The question is at which biaxial strain in the (111) plane the mean nearest-neighbour distance of CdS (zinc blende) reaches 2.5758 Å, within 0.0010 Å. Calculations with PBE in Quantum ESPRESSO answer it. Calculations are available only at -3, -1.5, 0, +1.5 and +3 %, so the answer must be chosen from these settings.

The first run, at -1.5 %, gives 2.5539 Å. Because stretching a crystal usually moves its atoms apart, a value that is too low calls for a move to +1.5 %. That setting gives 2.5760 Å. This agrees with the target of 2.5758 Å within the tolerance, so the search ends after two runs. An interpolation between runs gives about +1.47 % as the setting for exactly 2.5758 Å.